Here we have 13 films with (10-10) faces, and we want the one whose ionisation energy is 6.81 eV, give or take 0.20 eV. The ionisation energy of each candidate gets calculated with HSE06@PBE in GPAW 26.7.0, one after the other. Just so it's clear where the structures come from, they had been relaxed with PBEsol beforehand, not with the method used for these values.

Earlier calculations have the band gap for all the candidates, listed below.

| candidate | crystal structure | film | band gap (eV) |
|---|---|---|---|
| LiGaS2(10-10) | P-3m1 | 9.2 Å | 2.444 |
| BaCl2(10-10) | P-62m | 13.9 Å | 6.060 |
| GaSb(10-10) | wurtzite | 3.7 Å | 1.802 |
| Ca2HN(10-10) | P-3m1 | 15.0 Å | 1.380 |
| CaMg3Zn2O6(10-10) | – | 10 Å, Ca at the surface | 2.120 |
| Li6SbAs(10-10) | R-3m | 6.5 Å | 1.081 |
| AgCl(10-10) | wurtzite | 14.6 Å | 2.765 |
| BaSr2O3(10-10) | P-3m1 | 6.4 Å | 1.503 |
| BaP2C(10-10) | R-3m | 7.5 Å | 1.582 |
| GaF3(10-10) | R-3c | 7.2 Å | 5.909 |
| Ga5InAs6(10-10) | P31m | 6.1 Å | 1.507 |
| BaNaBi(10-10) | P-62m | 14.8 Å | 0.815 |
| CdSe(10-10) | – | 11 Å, Se at the surface | 1.935 |

Because earlier results for films with (10-10) faces show a larger band gap mostly paired with a higher ionisation energy, the band gap guides which candidate to try. Starting with Ga5InAs6(10-10), we get an ionisation energy of 5.73 eV. This undershoots. The search turns to CaMg3Zn2O6(10-10), whose band gap is larger at 2.120 eV. The result is 4.22 eV. So CaMg3Zn2O6(10-10) is a step the wrong way, which tells us there's more to this than the band gap. As the result lies below the target, the search continues with AgCl(10-10), where the band gap is larger at 2.765 eV, and obtains 7.48 eV. Taking a straight line through the last two results, the target lands at a band gap near 2.632 eV, so we try LiGaS2(10-10), at 2.444 eV, and get 6.83 eV. This is the crystal that meets 6.81 eV, and we stop.